### Finding the biaxial strain in the (10-10) plane that gives ZnHgSe2 (P3m1) a chosen density

We want to find the biaxial strain in the (10-10) plane at which the density of ZnHgSe2 (P3m1) comes to 6.529 g/cm³, to within 0.010 g/cm³, and use MACE-MPA-0 calculations in MACE 0.3.16 for this purpose. We cannot choose the setting freely, because runs are possible only at -1.6, -0.8, 0, +0.8 and +1.6 %.

A first calculation at 0 % yields 6.480 g/cm³. As stretching a crystal usually lowers its density, and the present value is too low, the search moves towards −1.6 %. With this setting we obtain 6.581 g/cm³.

A linear estimate based on the last two runs places the target at roughly −0.78 %. At −0.8 %, the closest setting we can use, the result is 6.530 g/cm³. With this value inside the tolerance, the search is complete after three runs.